The task is to identify, among 13 crystals of space group Fm-3m, a crystal whose maximum zone-centre phonon frequency without LO shift equals 227.25 cm⁻¹ within 20.00 cm⁻¹. Calculations are performed with PBEsol in the unnamed plane-wave code for one candidate at a time. The following table lists the mean nearest-neighbour distance of each candidate, as known from earlier calculations.

| candidate | mean nearest-neighbour distance (Å) |
|---|---|
| Cu7Rh | 2.55 |
| AlPd7 | 2.73 |
| Ba2ZrRuO6 | 2.17 |
| Cu7Pd | 2.55 |
| TiSnPb2O6 | 2.13 |
| Ba2TiPbO6 | 2.17 |
| BaMnF6 | 1.90 |
| Al7Pt | 2.79 |
| Cs2LiLaBr6 | 2.96 |
| Cs2LiLaF6 | 2.37 |
| Cu7Ge | 2.55 |
| Cs2HfI6 | 3.11 |
| K2OsBr6 | 2.73 |

The choice of candidate follows a trend seen in earlier results for crystals of space group Fm-3m: where the mean nearest-neighbour distance is larger, the maximum zone-centre phonon frequency without LO shift is mostly lower.

1. The calculation for Ba2TiPbO6, the first candidate, yields 730.85 cm⁻¹.
2. The result is above the target, so we continue with Cs2LiLaBr6, a candidate with a larger mean nearest-neighbour distance (2.96 Å), and obtain 222.11 cm⁻¹.

With this value inside the tolerance, the crystal sought has been found, and the search ends after two runs.